The aim here is to find the biaxial strain in the (0001) plane at which AlF3 (R-3c) has a c-axis lattice thermal conductivity at 300 K of 22.8 W/(m K), within 0.5 W/(m K). The calculations use PET-OMat-S in UPET. We only have calculations at -3, -1.5, 0 and +1.5 %, so those are the settings to choose from.

A first calculation at +1.5 % comes out at 15.4 W/(m K). At the end of the range, the first run gave a value that is too low. That leaves settings on one side only. Next is -1.5 %, which gives 21.5 W/(m K). The last step went the right way but not far enough, so the next run goes further, to -3 %. It gives 23.8 W/(m K). The search ends without a match. The target of 22.8 W/(m K) falls between the results for -3 % and -1.5 %, two neighbouring settings, and neither comes close enough. The nearest is -3 % at 23.8 W/(m K), and a linear estimate puts the target at about -2.3 %.